The task is to find the pressure at which HfTi2NbO8 (Pmmm) has a mean nearest-neighbour distance of 1.957 Å, within 0.003 Å, using MACE-MPA-0 calculations in MACE. Here the choice is restricted: a run can be set up at 0, 4, 8 and 16 GPa, but nowhere else.

At 0 GPa, the starting point, the result is 2.010 Å. The result so far is too high, and physics points the way: pressure usually brings the atoms closer together. Moving accordingly to 8 GPa gives 1.981 Å. Going by a straight line through the last two runs, the target should be near 14.6 GPa. The nearest setting, 16 GPa, produces 1.957 Å. That is within the tolerance, so the search ends after three runs.